### Search among crystals of space group P4/nmm for a given density

Goal: which of 15 crystals of space group P4/nmm has a density of 9.8 g/cm³, within 0.3 g/cm³? Density calculated one candidate at a time, with r2SCAN+rVV10 in VASP 6.6.1.

Mean atomic mass for all candidates, known beforehand:

```
candidate	mean atomic mass (u)
HfGeSe	110.0
Cd2SeS	84.0
TaMoN	97.0
NiSe	68.8
SnS	75.4
ZrTiGe	70.6
CaClF	31.5
MgSnS2	51.8
MgPbO2	65.9
NaMgAs	40.7
CeRuPO	72.0
GeSnO2	55.8
SnO	67.4
CdO	64.2
LaHS	57.3
```

For crystals of space group P4/nmm, a higher mean atomic mass mostly goes with a higher density. That is from earlier results. We use it to pick the next candidate.

Run 1 is SnS. Its density comes out at 4.9 g/cm³. This is below the target, so a crystal with a higher mean atomic mass is next: HfGeSe, with 110.0 u. It gives 9.8 g/cm³. So this crystal meets the target of 9.8 g/cm³. Search finished after two runs.